For InAlSb2 (I-42d), the biaxial strain in the (001) plane was sought at which the mean nearest-neighbour distance equalled 2.728 Å to within 0.001 Å. The runs used PBE+D4 in CP2K. Runs were possible only at the following settings: 0, +1, +2 and +3 %.

At 0 %, the first run gave 2.711 Å.

The current value was too low, and stretching a crystal usually moves its atoms apart. Accordingly, +2 % was chosen as the next setting. Its run gave 2.728 Å.

The tolerance was met at this point, and the search ended.